## Finding the thickness of a film with (110) faces that sets the mean nearest-neighbour distance of GaAlSb2 (I-42d)

For GaAlSb2 (I-42d), the thickness of a film with (110) faces is changed until the mean nearest-neighbour distance is 2.6518 Å, within 0.0009 Å. All runs are done with r2SCAN in the unnamed plane-wave code. Only the values 4.3, 8.7, 13 and 17.4 Å can be sampled in the calculations.

The search begins at 13 Å, which gives 2.6496 Å. Too low so far. To find the direction, a second run is made at 8.7 Å, giving 2.6483 Å. The last step went the wrong way. The next run is at 17.4 Å, on the other side, and gives 2.6519 Å. This value is close enough to the target. The search is complete after three runs.